At which biaxial strain in the (100) plane does the minimum direct gap of LiAg7O4 (C2/m) reach 0.250 eV, within 0.010 eV? PBEsol calculations in Quantum ESPRESSO 7.5 answer this. Only -1.5, 0, +1.5 and +3 % are available as settings for the runs.

The search begins at 0 %, which gives 0.509 eV.
Since the value is too high and the direction unknown, we add a run at +1.5 %. It returns 0.387 eV.
A straight line through the last two runs reaches the target at about +3.2 %. The nearest available setting, +3 %, gives 0.254 eV.
This matches the target 0.250 eV within the tolerance, so no further run is needed. The search uses three runs.